### Selecting from crystals that contain calcium a crystal with a wanted bulk modulus

Among 12 crystals that contain calcium, we seek a bulk modulus of 80.46 GPa, within 3.00 GPa. Each trial is one PBEsol calculation in the unnamed plane-wave code.

From earlier calculations, the candidates have the following values of mean nearest-neighbour distance.

| candidate | structure | mean nearest-neighbour distance (Å) |
|---|---|---|
| Ca2MgHg3O6 | C2/m | 2.0397 |
| CaTeO4 | Cmcm | 1.9070 |
| CaInAsO | P6_3mc | 2.2871 |
| CaLiBi | P4/nmm | 2.9971 |
| SrCaO2 | P-3m1 | 2.4592 |
| Ca3La3CdPb | R-3m | 3.4765 |
| Ca2PbF6 | P-3m1 | 2.3512 |
| Ca4BrClF6 | Pm | 2.3558 |
| Ca2LiReO6 | Fm-3m | 2.0389 |
| CaMg2Hg3O6 | C2/m | 2.0230 |
| CaCuSe2 | P4/mmm | 2.5671 |
| SrCa2La | P4/mmm | 3.7595 |

Use the trend found earlier for crystals that contain calcium: a larger mean nearest-neighbour distance mostly means a lower bulk modulus.

Candidate 1 is CaCuSe2, which gives 57.32 GPa. Too low, so the next pick has a smaller mean nearest-neighbour distance: Ca2LiReO6, 2.0389 Å, giving 111.43 GPa. The last two results, on a straight line, meet the target at a mean nearest-neighbour distance of about 2.3412 Å. Nearest among those left: Ca2PbF6, 2.3512 Å, giving 81.05 GPa. Its value matches 80.46 GPa within the tolerance, so this is the crystal looked for.